Search over pressure for a wanted minimum direct gap of Rb6BiAs (P4/mmm)

Calculations with PBE in Quantum ESPRESSO were used to find the pressure at which Rb6BiAs (P4/mmm) has a minimum direct gap of 1.0 eV, within 0.1 eV. Only 1.5, 3, 4.5 and 6 GPa are available as settings for these runs.

The search was started at 4.5 GPa, where 0.7 eV was obtained. Too low a value was obtained, and one run does not show which way to go. A second run at 6 GPa gave 0.9 eV. This lies within the tolerance, and the search was stopped after two runs.